# Finding a target density among crystals that contain oxygen

Sought here is a crystal among 9 crystals that contain oxygen with a density of 4.66 g/cm³, within 0.10 g/cm³. Values come from PET-OMat-S in UPET, one candidate at a time.

Already known for every candidate is its mean atomic mass, given here.

| candidate | structure | mean atomic mass (u) |
|---|---|---|
| SrCaZrTiO6 | P4/n | 36.3 |
| Sc2SnPbO6 | P4/mmm | 51.2 |
| BaSrZrHfO6 | F-43m | 59.1 |
| Ba2GeO4 | I4/mmm | 58.8 |
| Co2SiO4 | spinel | 30.0 |
| NaLaZr2O6 | Fm-3m | 44.0 |
| Sc2O3 | P-4m2 | 27.6 |
| NaFeO2 | P4_12_12 | 27.7 |
| ScFe2BiO6 | R3 | 46.2 |

Guiding the choice is a trend from earlier results for crystals that contain oxygen: those with a higher mean atomic mass mostly have a higher density. A first calculation, for Sc2SnPbO6, returns 6.17 g/cm³. With the value too high, SrCaZrTiO6 is tried next for its lower mean atomic mass of 36.3 u. Result: 4.70 g/cm³. That matches the target of 4.66 g/cm³, so this is the crystal the search was looking for. Total: two runs.